Goal: find the strain along [100] under uniaxial stress at which the mean nearest-neighbour distance of ScNb3 (P2/m) reaches 2.8150 Å, within 0.0030 Å. Calculated with PET-OMat-S in UPET 0.3.1. Settings are limited to -3, -2, -1 and 0 %. Other values cannot be run.

Started at 0 %. Result: 2.8544 Å. Value too high at this point. Stretching a crystal usually moves its atoms apart, so we try −2 % next. The run gives 2.8150 Å. This meets the target of 2.8150 Å. Done after two runs.